Finding the strain along [111] under uniaxial stress at which the volume per atom of CsPbBr3 (cubic perovskite) is 42.044 Å³, within 0.010 Å³, took several PBEsol calculations in CP2K, which I describe below. Runs are possible only at -1.6, -0.8, 0, +0.8 and +1.6 %, so that is the set of settings to choose from.

My starting point was 0 %, and the result there was 42.172 Å³. Since the value was too high and stretching a crystal usually gives it more volume, the sensible next step was −1.6 %. It gave 42.042 Å³. Since this lies within the tolerance, the search was complete after two runs. An interpolation between the runs puts exactly 42.044 Å³ at around −1.575 %.